# Screening crystals that contain copper for a target heat capacity at 300 K

We search 11 crystals that contain copper for a heat capacity at 300 K of 18.6 J/(K·mol of atoms), within 0.1 J/(K·mol of atoms). One candidate is calculated at a time, with PET-OMAD-S in UPET. Earlier calculations give the mean nearest-neighbour distance of every candidate. The values are listed below.

| candidate | mean nearest-neighbour distance (Å) |
|---|---|
| Y3CuAu2 (P-3m1) | 2.994 |
| AlCu3Rh2O6 (C2/m) | 1.872 |
| Cu2Sb (P4/nmm) | 2.566 |
| Cu3Pt (Cu3Au type) | 2.592 |
| Cu2Pt (cubic Laves) | 2.497 |
| CuIr (P4/mmm) | 2.621 |
| NiCuSn (I4/mmm) | 2.529 |
| TiCu (P4/nmm) | 2.565 |
| NiCu (R-3m) | 2.468 |
| NiCu3 (P-6m2) | 2.488 |
| MgCuPdSn (F-43m) | 2.751 |

Earlier results for crystals that contain copper show that those with a larger mean nearest-neighbour distance mostly have a higher heat capacity at 300 K. This guides the choice.

The first candidate is TiCu. Its heat capacity at 300 K comes out as 23.5 J/(K·mol of atoms). The result is above the target. Next is AlCu3Rh2O6, whose mean nearest-neighbour distance is smaller, at 1.872 Å. It gives 18.6 J/(K·mol of atoms). This crystal is the match. The search took two runs.